This entry searches for the pressure at which the density of Bi2SeO2 (I4/mmm) is 9.53 g/cm³, allowing 0.02 g/cm³. MACE-MPA-0 calculations in MACE supply the values. Runs are possible only at the following settings: 0, 1.5, 3 and 4.5 GPa.

The run at 0 GPa comes out at 9.21 g/cm³. The value so far is too low. Since pressure raises the density, the next run moves to 3 GPa, which gives 9.52 g/cm³. With this result inside the tolerance, the search is complete after two runs.